The question is at which biaxial strain in the (001) plane the volume per atom of WSiO5 (Pm) reaches 13.17 Å³, within 0.02 Å³. I answered it with rev-vdW-DF2 calculations in CP2K 2026.2. Keep in mind that runs are only possible at 0, +0.5, +1 and +1.5 %, so the answer has to be one of those settings.

The first run, at 0 %, gives 13.07 Å³. The current value is too low, and stretching a crystal usually gives it more volume. That makes +1 % the sensible next step. It gave 13.28 Å³. A straight line through the last two runs hits the target at about +0.48 %. The nearest setting available is +0.5 %, which gives 13.18 Å³. This one is inside the tolerance, which ends the search.